Task: find the biaxial strain in the (0001) plane at which LaAl2BiO6 (R32) has a minimum direct gap of 2.65 eV (tolerance 0.01 eV). Method: PBE, in VASP. Runs can be made only at -1.5, -0.75, 0, +0.75 and +1.5 %.

At 0 %, the first run gives 2.78 eV. Above the target, with no direction known from a single run. Run 2, at −1.5 %: 2.91 eV. The last two runs, joined by a straight line, put the target near +1.50 %. Run at +1.5 %, the closest available: 2.65 eV. This is close enough to the target, and the search ends here after three runs.